We vary the strain along [100] under uniaxial stress for ZrNbCN (P4/mmm). The goal is a mean nearest-neighbour distance of 2.2446 Å, within 0.0005 Å. The calculations use PBEsol in SIESTA 5.4.2. Only a fixed set of settings is available. These are -1.5, -1, -0.5 and 0 %.

We begin with 0 %. This gives 2.2479 Å.

The result so far is too high. We know that stretching a crystal usually moves its atoms apart. So the next run uses −0.5 %. It gives 2.2447 Å. This result matches 2.2446 Å within the tolerance. So the search is complete.